To find which of 15 crystals that contain tin reaches a band gap of 1.0 eV within 0.1 eV, the candidates are calculated one by one with PBEsol in VASP. For each candidate, the formation energy is already known from earlier calculations and is given in the following table.

```
candidate      structure  formation energy (eV/atom)
Si3Sn2C             P321                      0.2113
CdHg2SnS4           Pmmm                     -0.2945
La2ZnSnO6            R-3                     -2.6010
Hf3SnSe8             P-4                     -0.7471
Mg2TiSnO6           Pmm2                     -2.3257
Cs3Sn2PbI9         P-3m1                     -1.1370
SnSO4               Cmmm                     -0.8899
SnSiO4              Pnc2                     -2.1673
AuPdSn            I4/mmm                     -0.3342
NbCoSn      half-Heusler                     -0.3880
SnSbO4             I-4m2                     -1.4867
CoSn              P6/mmm                     -0.1766
Cd2GeSn2O8          C2/m                     -1.4616
Zn5SnTe6            P3m1                     -0.3073
SiGeSn6O16          Immm                     -1.8572
```

Within crystals that contain tin, earlier results show that the band gap is mostly smaller where the formation energy is higher. This tendency guides the selection. First, Cd2GeSn2O8 is calculated, giving a band gap of 0.8 eV. To bring the value up, the next candidate is SnSbO4, whose formation energy is lower at -1.4867 eV/atom. The result is 0.0 eV. With SnSbO4, the result departs from the target rather than approaching it, so formation energy does not account for everything. The search proceeds. With the value too low, SnSiO4 follows, having a lower formation energy of -2.1673 eV/atom. It gives 2.4 eV. According to a linear estimate from the last two results, the target lies at a formation energy of about -1.7703 eV/atom. Among those left, SiGeSn6O16 is nearest (-1.8572 eV/atom) and gives 1.0 eV. The tolerance is satisfied, which identifies this crystal as the one the search was looking for.